### Selecting a crystal from crystals of space group Fm-3m that contain oxygen by its lattice parameter a

Which of 10 crystals of space group Fm-3m that contain oxygen has a lattice parameter a of 8.030 Å, to within 0.030 Å? To answer this, the lattice parameter a is calculated candidate by candidate with PBEsol, using VASP.

To guide the search, we use the mean atomic mass, which is known for each candidate and is shown below.

| candidate | mean atomic mass (u) |
|---|---|
| Sr2CrPbO6 | 53 |
| Ba2YSbO6 | 58 |
| FePb2TeO6 | 69 |
| SrFe2SnO6 | 41 |
| BaSrMo2O6 | 51 |
| KLaHf2O6 | 63 |
| Ba2YTaO6 | 64 |
| Nd2AlFeO6 | 47 |
| CaAsO3 | 33 |
| RbLaV2O6 | 42 |

The choice of candidate follows a trend seen in earlier results for crystals of space group Fm-3m that contain oxygen: where the mean atomic mass is higher, the lattice parameter a is mostly larger as well. The search starts with CaAsO3, whose lattice parameter a is calculated to be 7.753 Å. The result is below the target, so we continue with RbLaV2O6, a candidate with a higher mean atomic mass (42 u), and obtain 7.668 Å. Contrary to the guiding rule, RbLaV2O6 moved the result away from the target, indicating that more than the mean atomic mass is involved. We continue with the remaining candidates. Because the last result is too low, we move to Sr2CrPbO6, whose mean atomic mass of 53 u is higher. The calculation yields 8.022 Å. The crystal therefore matches the target within the tolerance and is the one the search was looking for.